At which thickness of a film with (101) faces does the minimum direct gap of BeO (P4_2/mnm) come to 5.286 eV, within 0.010 eV? I answered this with calculations using SOGGA in VASP. Only 4.6, 7, 9.3 and 11.6 Å can be used as settings.

A first run at 7 Å results in 5.434 eV. This is above the target, and a single run does not show which way to go, so I made a second run at 9.3 Å. It gives 5.518 eV. That moved the result away from the target, so the next run was on the other side, at 4.6 Å. It yields 5.293 eV. This is within the tolerance of the target, so I stopped the search here.